For BiSbTe3 (single layer), the biaxial strain in its plane is varied until the calculated mean nearest-neighbour distance equals 3.0528 Å within 0.0030 Å. All runs use PET-OMAD-S in UPET 0.3.1. Only the following settings can be evaluated: 0, +1.5, +3 and +6 %.

The first run, at 0 %, gives 3.0389 Å. At this stage the result is too low. It is known that stretching a crystal usually moves its atoms apart. The search therefore moves to +1.5 %, where the value is 3.0511 Å. This meets the tolerance, and the search is complete after two runs.